Finding the share of La replaced by Y that gives LaCuO2 (R-3m) the wanted lattice parameter a

At which share of La replaced by Y does the lattice parameter a of LaCuO2 (R-3m) come to 3.8320 Å, within 0.0200 Å? Calculations with PBEsol in VASP answer this. The settings that can be run are 0, 33.3, 66.7 and 100 %, and nothing in between.

The search begins at 33.3 %, which gives 3.7132 Å.

The value is too low. One run alone does not tell the direction, so we try 66.7 % next and get 3.6107 Å.

Wrong direction. On the other side, at 0 %, the result is 3.8191 Å.

With this, the result is within the tolerance and we stop after three runs.